Calculations with WC, done in SIESTA, are used to find the thickness of a film with (110) faces at which the electron affinity of HgSe (zinc blende) comes to 4.583 eV, within a tolerance of 0.030 eV. The crystal structures had been relaxed with PBEsol before these calculations. For reference, the available settings are 6.6, 8.8, 10.9 and 13.1 Å, and no others.

At 13.1 Å, the first calculation yields 4.891 eV.

A value above the target at the outermost setting leaves settings on one side only. The next, 10.9 Å, yields 4.761 eV.

The target is still ahead in the same direction. A run at 6.6 Å gives 4.345 eV.

The results at 6.6 Å and 10.9 Å fall on either side of the target. A run at 8.8 Å, in between, gives 4.589 eV.

With this, the target of 4.583 eV is reached within the tolerance, and no further runs are needed.

All runs described so far appear in the following table, in the order they were carried out.

\begin{tabular}{lr}
\hline
thickness (Å) & electron affinity (eV) \\
\hline
13.1 & 4.891 \\
10.9 & 4.761 \\
6.6 & 4.345 \\
8.8 & 4.589 \\
\hline
\end{tabular}